# Search among crystals of space group R3m for a target band gap

Which of 10 crystals of space group R3m has a band gap of 1.32 eV within 0.08 eV? Candidates are calculated one after the other with LDA (VWN) in FLEUR. All calculations used geometries relaxed beforehand with PBEsol. The mean atomic mass of each candidate is already known and is listed below.

| candidate | mean atomic mass (u) |
|---|---|
| ScZnGaO4 | 35 |
| Zn2TeS | 73 |
| Ge2TeSe | 88 |
| KNbO3 | 36 |
| ZrTaCN | 75 |
| BiAs | 142 |
| Ni2CuSn | 75 |
| GaSbAs2 | 85 |
| Co2Ni2Pt | 86 |
| Zn2TeSe | 84 |

The selection uses a trend from earlier results for crystals of space group R3m: where the mean atomic mass is higher, the band gap is mostly smaller.

Co2Ni2Pt is calculated first and gives 0.00 eV.

Too low. Moving to a lower mean atomic mass, the next run is ScZnGaO4 (mean atomic mass 35 u), with a result of 2.38 eV.

The result exceeds the target. The next candidate has a higher mean atomic mass: ZrTaCN (75 u), which gives 0.00 eV.

Below target. Next is KNbO3, with a lower mean atomic mass (36 u). Result: 2.11 eV.

Since the value is above the target, Zn2TeS is chosen next for its higher mean atomic mass of 73 u. It yields 0.18 eV.

The five runs completed do not yield the wanted crystal. Taken together with the search rule, they bound its mean atomic mass between 36 u and 73 u. None of the candidates not yet computed has a mean atomic mass in that interval, so the search stops here. The closest result was KNbO3's, at 2.11 eV.